# CdPbF4 (P4/mmm): setting the volume per atom by strain along [110] under uniaxial stress

The question is which strain along [110] under uniaxial stress brings the volume per atom of CdPbF4 (P4/mmm) to 15.72 Å³, within 0.01 Å³. Calculations with SevenNet-l3i5 in SevenNet answer it. Runs are possible only at -1.5, 0, +1.5 and +3 %.

Starting at 0 % yields 15.83 Å³.

The value so far is too high. It is known that stretching a crystal usually gives it more volume. This points to -1.5 %. The run there gave 15.72 Å³. This is close enough to 15.72 Å³. The search is complete.